**Tuning the minimum optical phonon frequency of Al2GaSb2As (Imm2) by pressure**

This search looks for the pressure at which Al2GaSb2As (Imm2) has a minimum optical phonon frequency of 67.69 cm⁻¹, within 0.50 cm⁻¹. Each run uses r2SCAN in VASP 6.6.1. Runs are available only at 0, 1.5, 3, 4.5 and 6 GPa.

The search starts at 3 GPa. The result is 65.32 cm⁻¹. This is below the target. A second run at 4.5 GPa is needed to see the trend. It gives 62.83 cm⁻¹. A straight line through the last two runs reaches the target at about 1.6 GPa. The nearest available setting is 1.5 GPa. It gives 67.56 cm⁻¹. The value 67.56 cm⁻¹ at 1.5 GPa lies within the tolerance. The target of 67.69 cm⁻¹ is reached.

Below is a table of all runs from this description, listed in order of execution.

```
pressure (GPa)  min. optical phonon at Γ (cm⁻¹)
3                                         65.32
4.5                                       62.83
1.5                                       67.56
```